The aim was to find the pressure at which the lattice parameter a of LaLuO3 (P-3m1) reached 3.7506 Å, within 0.0030 Å. This was answered with PBE calculations in VASP 6.6.1. Runs were possible only at the following settings: 0, 1.5, 3 and 6 GPa.

The search began at 0 GPa, which gave 3.7732 Å.

The result up to this point was too high, and pressure usually shortens the lattice parameters. The search therefore went on with 1.5 GPa, which gave 3.7648 Å.

A straight line through the last two runs reached the target at about 4.0 GPa. The nearest setting available, 3 GPa, gave 3.7570 Å.

The right way, but not far enough: a run at 6 GPa, further along, gave 3.7432 Å.

The search stopped here with no setting inside the tolerance. The target, 3.7506 Å, lay between the results of the adjacent settings 3 GPa and 6 GPa, and neither was within the tolerance. Of the two, 3 GPa was closer, with 3.7570 Å. A straight line between the results met the target at about 4.4 GPa.